We search 12 crystals of space group I4/mmm that contain silicon for one with a Debye temperature of 376 K, allowing 8 K either way. Each candidate is calculated on its own, with PET-OMAD-S in UPET 0.3.1.

For every candidate, the mean atomic mass is known in advance:

| candidate | mean atomic mass (u) |
|---|---|
| LaOs2Si2 | 115.11 |
| CaCu2Si2 | 44.67 |
| SrCu2Si2 | 54.18 |
| SrCd2Si2 | 73.72 |
| HfNi2Si2 | 70.41 |
| LuRu2Si2 | 86.66 |
| Si | 28.09 |
| LaIr2Si2 | 115.90 |
| ZrFe2Si2 | 51.82 |
| YCo2Si2 | 52.59 |
| ZrPd2Si2 | 72.05 |
| ZrPt2Si2 | 107.51 |

For crystals of space group I4/mmm that contain silicon, a higher mean atomic mass mostly goes with a lower Debye temperature, as earlier results show. That helps us decide which candidate to try. We start with SrCd2Si2. Its Debye temperature comes out as 262 K. Too low. So we look for a lower mean atomic mass and choose Si, at 28.09 u. Its result is 484 K. If we draw a straight line through the last two results, the target falls at a mean atomic mass of about 50.29 u. The closest remaining candidate is ZrFe2Si2 (51.82 u), which gives 504 K. The value for ZrFe2Si2 went the wrong way, even though its mean atomic mass suggested otherwise. So the mean atomic mass is not all that counts, and we continue. To bring the value down, we go to a crystal with a higher mean atomic mass: HfNi2Si2, at 70.41 u. This gives 394 K. Following a straight line through the two latest results, we want a mean atomic mass near 73.45 u. ZrPd2Si2, with 72.05 u, is the closest one left. It gives 373 K. We have found our crystal, so the search is finished.